# Finding the biaxial strain in the (010) plane that gives ZrHfTi2N4 (Pmmm) a target volume per atom

Target: a volume per atom of 10.71 Å³ ± 0.02 Å³ for ZrHfTi2N4 (Pmmm). The setting varied is biaxial strain in the (010) plane, and each run is a PBEsol calculation in the unnamed code. The available settings are limited to -0.8, 0, +0.8 and +1.6 %.

Run 1 is at -0.8 % and gives 10.46 Å³. The current value is too low, and stretching a crystal usually gives it more volume. The search therefore continued with 0 %, which produced 10.59 Å³. Drawing a straight line through the last two results puts the target near +0.74 %. At +0.8 %, the nearest setting available, the value is 10.72 Å³. The result falls within the tolerance, which completes the search.